One at a time, 12 crystals that contain gallium are calculated with optB88-vdW in SIESTA 5.4.2 until one gives a band gap of 0.774 eV within 0.070 eV. Before the present calculations, each structure was relaxed with PBEsol.

Known values of mean atomic mass for all candidates are given in the following table.

| candidate | structure | mean atomic mass (u) |
|---|---|---|
| GaPd | P2_13 | 88 |
| GaInSbAs | R3m | 95 |
| AlGaIn2O6 | P-6m2 | 42 |
| Ga2InP3 | Imm2 | 58 |
| GaInAs2 | Pmc2_1 | 84 |
| AlGa4N5 | R-3m | 38 |
| BaScGa8 | C2/m | 74 |
| AlGa4As4P | R3m | 64 |
| Sc3GaIn2N6 | C2/m | 43 |
| AlGa2As3 | Cm | 65 |
| Ga3As2P | P3m1 | 65 |
| AlGa2SbAs2 | P3m1 | 73 |

Among crystals that contain gallium, a higher mean atomic mass has mostly gone with a smaller band gap in earlier results. The choice of candidates follows this trend. We begin with AlGa4N5, obtaining 0.922 eV. Next is AlGaIn2O6, whose mean atomic mass of 42 u is higher. Its result is 1.824 eV. Against expectation, AlGaIn2O6 moves the result away from the target, so more than mean atomic mass is at work. The search proceeds. A higher mean atomic mass is needed, and AlGa2SbAs2 (73 u) is calculated next, returning 0.000 eV. A straight line through the last two results puts the target at a mean atomic mass of about 60 u. Closest among those left is Ga2InP3 (58 u), which gives 1.366 eV. Since the value is too high, AlGa2As3 is tried next, having a higher mean atomic mass of 65 u. It yields 0.739 eV. This crystal is the one sought, and the search ends after five runs.